Step by step: screening crystals of space group P-62m for their density

Our question: among 11 crystals of space group P-62m, which one has a density of 7.047 g/cm³, to within 0.300 g/cm³? Each candidate is calculated separately with PBEsol in VASP. The table below gives the mean atomic mass of each candidate, which we know beforehand.

| candidate | mean atomic mass (u) |
|---|---|
| FeCo5 | 58 |
| Ni6Ge2P | 59 |
| V6As5P | 59 |
| Ti3P2S3 | 38 |
| TaGaP | 94 |
| NaLi5 | 10 |
| Na5LiSe6 | 50 |
| LaCdPd | 119 |
| KS | 36 |
| Fe6Si2B | 45 |
| Ca2AsH3O6 | 21 |

For crystals of space group P-62m, earlier results suggest that a higher mean atomic mass usually goes with a higher density. This helps us decide which candidate to try.

The first candidate is Ca2AsH3O6, and its density comes out as 3.290 g/cm³.

The result is below the target. Following the rule of thumb, we move to a higher mean atomic mass and choose FeCo5 (58 u), which gives 9.267 g/cm³.

If the mean atomic mass and the result were linked by a straight line, the target would sit at about 44 u. We choose Fe6Si2B, whose mean atomic mass of 45 u is closest, and get 7.133 g/cm³.

This is within the tolerance of the target, so this crystal is the one we were looking for.